**Finding the biaxial strain in the (0001) plane that gives Ge2BiSbSe5 (R3m) a chosen density**

For Ge2BiSbSe5 (R3m), the density is to reach 6.15 g/cm³, within 0.01 g/cm³. The biaxial strain in the (0001) plane needed for this is found with rev-vdW-DF2 calculations in Quantum ESPRESSO. Runs are available only at -1, -0.5, 0, +0.5 and +1 %.

The search starts at 0 %. This gives 6.12 g/cm³.

The result so far is too low. Since stretching a crystal usually lowers its density, the next setting is −1 %. It gives 6.19 g/cm³.

A straight line through the last two points crosses the target at about −0.43 %. The run at −0.5 %, the nearest setting, gives 6.15 g/cm³.

This meets the target of 6.15 g/cm³ within the tolerance. The search is complete.